Search among crystals that contain phosphorus for a specified mean nearest-neighbour distance

This memo reports a search among 9 crystals that contain phosphorus for one with a mean nearest-neighbour distance of 2.019 Å, to within 0.020 Å. Candidates are calculated one after another with PET-OMat-S using UPET.

Already available for all candidates is the mean atomic mass, shown below.

```json
[
  {"candidate": "IrP3", "structure": "Im-3", "mean atomic mass (u)": 71},
  {"candidate": "AlGa4P5", "structure": "Imm2", "mean atomic mass (u)": 46},
  {"candidate": "SrCdPCl", "structure": "Pmm2", "mean atomic mass (u)": 67},
  {"candidate": "Sc3B5P8", "structure": "Pm", "mean atomic mass (u)": 27},
  {"candidate": "B6As2PN3", "structure": "P31m", "mean atomic mass (u)": 24},
  {"candidate": "Li3AgPCl", "structure": "R3m", "mean atomic mass (u)": 33},
  {"candidate": "Ga2In3As3P2", "structure": "Imm2", "mean atomic mass (u)": 77},
  {"candidate": "MgCo6P4", "structure": "P-6m2", "mean atomic mass (u)": 46},
  {"candidate": "AlFe6PN2", "structure": "I-42m", "mean atomic mass (u)": 42}
]
```

Earlier results for crystals that contain phosphorus show that those with a higher mean atomic mass mostly have a larger mean nearest-neighbour distance. This guides the choice of candidates.

A first calculation for SrCdPCl returns 2.702 Å. Next, B6As2PN3, picked for its lower mean atomic mass of 24 u because the last value was too high. It returns 1.722 Å. Linear estimate from the last two results: a mean atomic mass of about 37 u. The closest candidate left is Li3AgPCl, at 33 u, which yields 2.388 Å. A straight line through the last two results puts the target at a mean atomic mass of about 28 u. Of the remaining candidates, Sc3B5P8 comes nearest (27 u), and it gives 2.061 Å. Search status: closed without a match. Based on the results so far and the rule guiding the search, the wanted crystal should have a mean atomic mass between 24 u and 27 u. None of the untried candidates falls in that range. The closest result was that of Sc3B5P8, at 2.061 Å.